# Lattice parameter a of MoSe2 (R3m) as a function of share of Se replaced by S

This search uses PBE+D3(BJ) in GPAW to find out at which share of Se replaced by S the lattice parameter a of MoSe2 (R3m) comes to 5.4939 Å, within 0.0100 Å. For this, the options are 0, 16.7, 66.7, 83.3 and 100 %, with nothing outside that list.

The first run, at 66.7 %, gives 5.5287 Å. This is too high, and the right direction is not yet known. At 83.3 %, the second run gives 5.4939 Å. This is close enough to 5.4939 Å, and the search ends.